Here we search among crystals. There are 12 sheets that contain vanadium to choose from. We want a work function of 5.54 eV (within 0.05 eV). Each calculation uses the unnamed code with PBEsol and covers one candidate. Earlier calculations give the mean nearest-neighbour distance of each candidate. They are listed below.

| candidate | mean nearest-neighbour distance (Å) |
|---|---|
| VCr2Te4Se2 | 2.52 |
| VWSe4 | 2.48 |
| VCr2Te4S2 | 2.41 |
| HfVS4 | 2.40 |
| ZrVS4 | 2.40 |
| Zr2VWTe8 | 2.76 |
| VBrO | 2.13 |
| HfTiVS6 | 2.39 |
| TiVPbS6 | 2.35 |
| VWS4 | 2.35 |
| VWTe4 | 2.67 |
| Zr2VWS8 | 2.42 |

Here a rule from sheets that contain vanadium helps. As the mean nearest-neighbour distance goes up, the work function mostly goes down in these crystals. We choose accordingly. We begin with HfVS4. Its calculated work function is 5.77 eV. Too high, so the next pick has a larger mean nearest-neighbour distance. That is VWSe4, at 2.48 Å, and it comes out at 5.37 eV. A linear estimate gives a mean nearest-neighbour distance of about 2.45 Å. We choose Zr2VWS8, whose mean nearest-neighbour distance of 2.42 Å is the closest remaining. The calculation gives 5.53 eV. That is our crystal. In total we made three runs.